Which of 13 crystals that contain sulfur has a density of 4.7 g/cm³, within 0.1 g/cm³? We compute the density one candidate at a time with CHGNet 0.3.0 in the chgnet package.

Candidates and their mean atomic mass, known beforehand:

| candidate | structure | mean atomic mass (u) |
|---|---|---|
| VS2 | Pa-3 | 38.35 |
| Sn2TeS | P4/mmm | 99.27 |
| FeS | R-3m | 43.95 |
| Hf2S3O | P2_1 | 78.19 |
| ZnCd3Se2S2 | Cm | 78.08 |
| Pb4Se3S | Pm-3m | 137.22 |
| RuS2 | rutile | 55.06 |
| CrSO6 | P4/mmm | 22.51 |
| Cd2HgSeS2 | P3m1 | 94.75 |
| MnS | rock salt | 43.50 |
| Fe2S3 | R-3c | 41.57 |
| CdCu2SnS4 | I-4 | 60.81 |
| BaS | rock salt | 84.70 |

Earlier results for crystals that contain sulfur show that those with a higher mean atomic mass mostly have a higher density, which guides the choice. We start with VS2, which gives 3.9 g/cm³. Since the value is too low, we pick CdCu2SnS4 with its higher mean atomic mass (60.81 u) and obtain 4.7 g/cm³. At 4.7 g/cm³, CdCu2SnS4 satisfies the target of 4.7 g/cm³ after two runs.